**Which strain along [001] under uniaxial stress gives ZrHf2SnO8 (P1) the minimum direct gap I wanted**

To find the strain along [001] under uniaxial stress that brings the minimum direct gap of ZrHf2SnO8 (P1) to 3.313 eV (within 0.001 eV), I ran a series of vdW-DF-C09 calculations in SIESTA 5.4.2. The only settings I can do runs at are 0, +0.8, +1.6 and +2.4 %.

First I tried 0 %. That gives 3.173 eV. A run at one limit of the range gave a value that is too low. The search can only move inward from there. Next comes +1.6 %, with a result of 3.313 eV. That is within the tolerance, so I stopped there.